Here we search 10 crystals that contain indium for an elastic constant C11 of 100.92 GPa within 10.00 GPa. We run MACE-MPA-0 calculations in MACE, one candidate after the other.

From earlier calculations we already know the volume per atom of every candidate. These values are collected in the following table.

| candidate | structure | volume per atom (Å³) |
|---|---|---|
| AlInSbP | P-4m2 | 27.7 |
| Sc6InN7 | R-3m | 11.7 |
| LaInCu2Te2O2 | P4mm | 19.7 |
| InPbSe2 | P4/mmm | 28.1 |
| Ti4AlInO2 | P-6m2 | 13.6 |
| CrInO3 | R3c | 11.5 |
| InTlBi2 | P4/mmm | 31.1 |
| Cr3InN | Pm-3m | 12.1 |
| GaInAg2S4 | I-42m | 23.7 |
| In2Cu2O5 | P6_3/mmc | 13.2 |

Earlier results for crystals that contain indium show that those with a larger volume per atom mostly have a lower elastic constant C11. We use this to guide the choice.

The search starts at InTlBi2, and the elastic constant C11 we obtain is 24.49 GPa.

We fell short, so next comes AlInSbP, whose volume per atom of 27.7 Å³ is smaller. Its result is 96.47 GPa.

So this crystal fits the target within the tolerance, and we stop here.